The question here is which of 12 crystals of space group P4/mmm has a volume per atom of 15.22 Å³, to within 0.30 Å³. I calculated the volume per atom of the candidates one after another with PW91, using SIESTA.

For all candidates the mean atomic mass is available beforehand. I list it in the following table.

```
candidate   mean atomic mass (u)
CaZrAl2O6                     28
Al2NiRh                       54
BaTiAl2O6                     34
Zr4CN3                        52
Ti2CN                         30
Mg3CdTe3Se                    81
ZnPd                          86
Ca2LiInO4                     33
MgHf2IN3                      79
BaHfAl2O6                     47
Ta2PtW                       185
Cu2PtW                       127
```

Within crystals of space group P4/mmm, earlier calculations show that the volume per atom mostly rises together with the mean atomic mass, such that a higher mean atomic mass means a larger volume per atom. The search followed this trend.

1. The search opened with Zr4CN3, which yielded 12.44 Å³.
2. This is too low, so I turned to a crystal with a higher mean atomic mass: MgHf2IN3, whose mean atomic mass is 79 u. It gave 15.30 Å³.

With this result inside the tolerance, I identified this crystal as the one sought.